Searching crystals that contain fluorine for a target minimum direct gap

Here 15 crystals that contain fluorine are searched for a minimum direct gap of 8.25 eV, within 0.30 eV, with one candidate at a time calculated by LDA in GPAW 26.7.0. Prior to the calculations, r2SCAN was used to relax the crystal structures. For every candidate the mean atomic mass is already known, as listed below.

| candidate | mean atomic mass (u) |
|---|---|
| Cs2SiCl2F4 (I4/mmm) | 49 |
| BaLiF3 (cubic perovskite) | 40 |
| FeSbO2F2 (C2/c) | 41 |
| Ga4As3F3 (Cm) | 56 |
| K2SiF6 (Fm-3m) | 24 |
| CdF2 (fluorite) | 50 |
| Cs2PtCl3F3 (Fmm2) | 69 |
| GaInF6 (R-3) | 37 |
| CsSnF3 (R3c) | 62 |
| YOF (half-Heusler) | 41 |
| KCdGeO3F (P-6m2) | 42 |
| Pb3IF5 (Cmc2_1) | 94 |
| Rb2SnF6 (Fm-3m) | 45 |
| BeF2 (P3_121) | 16 |
| YOF (P4/nmm) | 41 |

Among crystals that contain fluorine, a higher mean atomic mass has mostly gone with a smaller minimum direct gap in earlier results, and this guides the search.

Calculated first, Pb3IF5 gives 3.41 eV. Next, because the value is too low, comes Ga4As3F3, whose mean atomic mass of 56 u is lower. Its result is 0.65 eV. The result for Ga4As3F3 went the wrong way, which shows that the mean atomic mass is not the only thing that counts. The search continues from here. With the result below the target, BeF2 is chosen for its lower mean atomic mass of 16 u. It gives 8.32 eV. Since this is within the tolerance of the target value, this crystal is the one that was looked for, found after three runs.